Finding the biaxial strain in the (001) plane at which SiGe (zinc blende) reaches a target band gap

The question: at which biaxial strain in the (001) plane does the band gap of SiGe (zinc blende) reach 0.761 eV, within 0.010 eV? We answer it with G0W0@PBE calculations in VASP 6.6.1. The crystal structures were relaxed beforehand with PBEsol. Runs are possible only at -2.4, -1.6, -0.8 and 0 %.

At −0.8 %, the first run gives 0.938 eV. The value is too high. We do not yet know the direction, so we try −1.6 %. This gives 0.847 eV.

Draw a straight line through the last two points. It hits the target near −2.36 %. The next run is at −2.4 % and gives 0.757 eV. The result lies within the tolerance, so the search is over.